### Searching among crystals that contain copper for a target elastic constant C44

Using MACE-MPA-0 in MACE, we calculate the elastic constant C44 of 16 crystals that contain copper one at a time until one comes to 55 GPa, within 3 GPa. Earlier calculations give the following values of volume per atom for the candidates.

```
candidate    structure  volume per atom (Å³)
AlInCu2Se4       P-3m1                 24.84
NbCu6Mo         P4/mmm                 13.30
CuAu7            Fm-3m                 17.46
Al2CuRh        Heusler                 13.30
CuPd3           I4/mmm                 14.71
GaInCo2Cu2       P-6m2                 13.53
CuPtSn2          P-3m1                 20.29
GaCuTeSe        P4/mmm                 21.15
CuAgSnBi          P3m1                 23.13
Al2CuO4         spinel                  9.74
Al2CoCu3          P4mm                 12.26
ZnCuRh4O8        F-43m                 11.49
CuBiO3            R-3c                 14.32
CoCuIr4O8        F-43m                 11.73
Cu3Rh             R-3m                 12.81
NiCu3       Cu3Au type                 11.72
```

For crystals that contain copper, previous results suggest that the elastic constant C44 is mostly lower where the volume per atom is larger. The choice is guided by this. We start with CuAgSnBi, whose elastic constant C44 comes out as 22 GPa. To bring the value up, we pick CuAu7, whose volume per atom of 17.46 Å³ is smaller. This yields 30 GPa. Too low. The next candidate, CuBiO3, has a smaller volume per atom (14.32 Å³) and gives 43 GPa. A straight line through the last two results puts the target at a volume per atom of about 11.42 Å³. Of the candidates left, ZnCuRh4O8 comes nearest (11.49 Å³), and it gives 53 GPa. So this crystal is the answer, matching 55 GPa closely enough.